The question was at which strain along [1-100] under uniaxial stress the mean nearest-neighbour distance of Al2SbAs (P3m1) came to 2.5533 Å, within 0.0004 Å. This was answered by PBE calculations in VASP. Settings available for the runs: 0, +1.5, +3 and +4.5 %. Nothing in between could be run.

Started at 0 %. Result: 2.5446 Å. Result too low. Because stretching a crystal usually moves its atoms apart, the search moved to +3 %, which returned 2.5505 Å. Fitting a straight line to the last two runs gave about +4.4 %. The closest setting on hand, +4.5 %, was run next and gave 2.5532 Å. That met the target within the tolerance. The search was closed after three runs.